## Which biaxial strain in the (001) plane gives ZrPtGe (half-Heusler) the band gap I want

This page records a search for the biaxial strain in the (001) plane that brings the band gap of ZrPtGe (half-Heusler) to 1.14 eV (tolerance 0.01 eV), using LDA in GPAW. I used structures that had already been relaxed with r2SCAN. Runs are possible at -4.5, -3, -1.5 and 0 % and at no other settings.

At 0 % the result is 1.19 eV. The next run uses -1.5 % and gives 1.14 eV. I chose it because the first run, made at the extreme setting, gave a result that was too high, so only settings on one side were left. This meets the target of 1.14 eV within the tolerance, and I stopped after two runs.